This section searches 9 crystals of three elements for one with a mean nearest-neighbour distance of 2.989 Å to within 0.030 Å, calculating the mean nearest-neighbour distance of each candidate in turn with PET-MAD-S 1.6 in UPET. The following table gives the mean atomic mass, known beforehand, for every candidate.

| candidate | structure | mean atomic mass (u) |
|---|---|---|
| Rb2SnAs2 | Ibam | 88 |
| Cd2SnF6 | I4/mmm | 51 |
| VCuO3 | R-3 | 32 |
| Na3ScI6 | Fm-3m | 88 |
| LiGa2Ir | Heusler | 85 |
| Hf2Mo3C5 | R-3m | 70 |
| Si2Ge7Sn | R3m | 68 |
| SrMoO3 | I4/mcm | 46 |
| Pb4SeS3 | Pmmm | 125 |

The selection uses a trend seen in earlier results for crystals of three elements: a higher mean atomic mass mostly comes with a larger mean nearest-neighbour distance.

The search begins with LiGa2Ir, for which the calculated mean nearest-neighbour distance is 2.614 Å.

Since the result falls short of the target, the search turns to Rb2SnAs2, whose mean atomic mass is higher, at 88 u. Its result is 3.010 Å.

This crystal satisfies the tolerance for the target value 2.989 Å, which ends the search after two runs.